The target is a Debye temperature of 375.5 K, within 10.0 K. The candidates are 13 crystals that contain selenium. They are calculated one after the other with PET-OMat-S+D3(BJ) in UPET. For guidance, here is the known mean atomic mass of each candidate:

```
candidate       structure  mean atomic mass (u)
Zn3BeSeS3             R3m                 47.54
FeSeS                P2/m                 55.63
BaSe3                Cmcm                 93.56
K2Na2H4SeS3            Cm                 25.28
CsRbMgSe2           P-4m2                 80.12
Ca6SeS5             P-62m                 39.98
Ga2TeSe2               P1                 85.00
Mg4Te3Se             P3m1                 69.87
ZnCd8Hg3Se10S2         P1                100.84
Cd6Te5Se             P31m                115.95
ZnCdHgSe3            P3m1                102.55
Cd2HgSe3             P3m1                110.39
Hg3Te2Se             P3m1                155.99
```

Earlier work on crystals that contain selenium links mean atomic mass to Debye temperature. A higher mean atomic mass mostly comes with a lower Debye temperature. The choice of candidates follows this.

1. For the first candidate, Ca6SeS5, the Debye temperature is 420.3 K.
2. Too high. Next comes Zn3BeSeS3, whose mean atomic mass is higher at 47.54 u. Its result is 372.5 K.

Its result meets the target of 375.5 K. This crystal is the answer.